## Strain along [0001] under uniaxial stress as a control on the mean nearest-neighbour distance of Ti2AlC (P6_3/mmc)

At which strain along [0001] under uniaxial stress does the mean nearest-neighbour distance of Ti2AlC (P6_3/mmc) come to 2.296 Å, within 0.001 Å? Calculations with SevenNet-l3i5 in SevenNet 0.13.0 are used to answer this. Only the settings -2, -1, 0, +1 and +2 % were available for the runs.

The search begins at 0 %, with a result of 2.306 Å. The value so far is too high. Since stretching a crystal usually moves its atoms apart, the next setting is -2 %, which gives 2.296 Å. That result lies close enough to 2.296 Å, so no further run is needed.